**Finding the biaxial strain in the (001) plane at which Si2SnO6 (C222) reaches a chosen mean nearest-neighbour distance**

The question is at which biaxial strain in the (001) plane the mean nearest-neighbour distance of Si2SnO6 (C222) reaches 1.649 Å, to within 0.001 Å. We answer it by calculation with r2SCAN in VASP 6.6.1. The calculations are limited to a fixed set of settings, namely -2.4, -1.2, 0, +1.2 and +2.4 %, and no values in between are available.

At −1.2 %, the starting point, the result is 1.643 Å. The value so far is too low. Since stretching a crystal usually moves its atoms apart, the next setting should lie on the side this indicates, and so we take 0 %, which gives 1.646 Å. If we draw a straight line through the last two points, it meets the target near +1.2 %. We take +1.2 %, the closest setting we have, and obtain 1.649 Å. With this the target of 1.649 Å is reached within the tolerance, and the search ends after three runs.

The table below lists every run described above, in the order in which they were made.

| strain (%) | mean nearest-neighbour distance (Å) |
|---|---|
| −1.2 | 1.643 |
| 0 | 1.646 |
| 1.2 | 1.649 |